### Candidate crystals that contain sulfur for a prescribed density

Out of 14 crystals that contain sulfur, one is sought whose density equals 4.5 g/cm³ within 0.2 g/cm³. The density is computed candidate by candidate with r2SCAN in the unnamed plane-wave code.

The table below lists the candidates together with their mean atomic mass, which is already known.

\begin{tabular}{lrr}
\hline
candidate & structure & mean atomic mass (u) \\
\hline
ZnIn3Se3S & Pm-3m & 85 \\
Hg3SnTe2S2 & P4/mmm & 130 \\
ScTaS2 & P-6m2 & 73 \\
Ba2HfSe2S2 & I4/mmm & 96 \\
VS & WC type & 42 \\
MnSO4 & Cmcm & 25 \\
Sn3Pb3Te5S & Pmmm & 137 \\
Mg2ZnHgTeS3 & Cm & 67 \\
CdCu2HgS4 & P3m1 & 71 \\
VTl2CS & P-6m2 & 101 \\
ZnCd2SeS2 & Imm2 & 72 \\
Y4Cu4Se3SO4 & I4mm & 59 \\
Ge3SnS8 & C2 & 49 \\
K2NaSbS4 & I-42m & 44 \\
\hline
\end{tabular}

In crystals that contain sulfur, the density has mostly increased with the mean atomic mass in earlier results. The search relies on this tendency when choosing candidates.

1. For the first candidate, ZnCd2SeS2, the density is 4.9 g/cm³.
2. The target lies below this value. The next crystal should have a lower mean atomic mass, and Mg2ZnHgTeS3, at 67 u, is chosen. Its result is 4.5 g/cm³.

This crystal is therefore the one sought, and the search ends.